Identifying a crystal with the required net spin moment per atom outside the frozen 4f shells from among crystals that contain cobalt

The task is to find which of 14 crystals that contain cobalt has a net spin moment per atom outside the frozen 4f shells of 0.989 μB, to within 0.040 μB. The net spin moment per atom outside the frozen 4f shells is calculated for one candidate at a time with PBE in VASP 6.6.1.

For each candidate, the volume per atom from previous calculations is tabulated below.

```
candidate             volume per atom (Å³)
Pr2Co4Ni3B3 (P6/mmm)                 12.28
Ho2Ga8Co (P4/mmm)                    18.07
TbAl8Co4 (I4/mmm)                    14.32
NaHo4Co10P10 (I4/m)                  13.70
TmCoGe (Pnma)                        16.97
ErCoGe (Pnma)                        17.13
Sm2Co18Si4C3 (C2/m)                  11.55
NdV6Co6 (P6/mmm)                     13.02
Er2Co3Si5 (Ibam)                     14.65
DyTiCo11 (Imm2)                      12.44
Tb4CoAg (F-43m)                      24.79
Er2CoNi6As4 (Pmn2_1)                 14.46
Dy2Co17B3 (R-3m)                     11.86
Tm3Co6Hg2 (Im-3m)                    17.19
```

The selection draws on earlier results for crystals that contain cobalt, in which a larger volume per atom has mostly been accompanied by a smaller net spin moment per atom outside the frozen 4f shells.

We began with Er2Co3Si5, which gives 0.028 μB. The value falls short of the target. We therefore moved to Dy2Co17B3, whose volume per atom is smaller at 11.86 Å³, and obtained 0.966 μB. This crystal fits the target, and the search stops here.